At what biaxial strain in the (0001) plane does Ti2AlN (P6_3/mmc) reach a volume per atom of 13.191 Å³, within 0.040 Å³? I worked it out with r2SCAN calculations in the unnamed plane-wave code. For this I'm restricted to runs at -2.4, -1.2, 0, +1.2 and +2.4 %.

At -2.4 % the first calculation gives 12.621 Å³.
The current value is too low. I went to -1.2 % because stretching a crystal usually gives it more volume, and that run returned 12.845 Å³.
The straight line through the last two results hits the target around +0.7 %. The closest setting is +1.2 %, and that gives 13.283 Å³.
The target lies between the results at -1.2 % and +1.2 %, so I tried 0 %, which is in between. It gives 13.065 Å³.
Between the neighbouring settings 0 % and +1.2 %, the result crosses 13.191 Å³, yet both miss the tolerance. The best I have is +1.2 %, at 13.283 Å³. If you draw a straight line between the two, it reaches 13.191 Å³ at about +0.7 %.